Finding the biaxial strain in the (100) plane at which AlGaO3 (Cm) reaches a given volume per atom

At which biaxial strain in the (100) plane does AlGaO3 (Cm) have a volume per atom of 10.24 Å³, within 0.01 Å³? The calculations below, done with PBEsol in VASP, answer this. The setup allows runs at 0, +1, +2 and +3 % and at no other settings.

Starting at 0 % gives 10.00 Å³.

The value so far is too low. Since stretching a crystal usually gives it more volume, the next run was +1 %, which gave 10.08 Å³.

The last two runs give a linear estimate of about +3.0 %. The next run is at +3 %, the nearest setting, and gives 10.24 Å³.

This meets the target of 10.24 Å³ within the tolerance, and the search stops after three runs.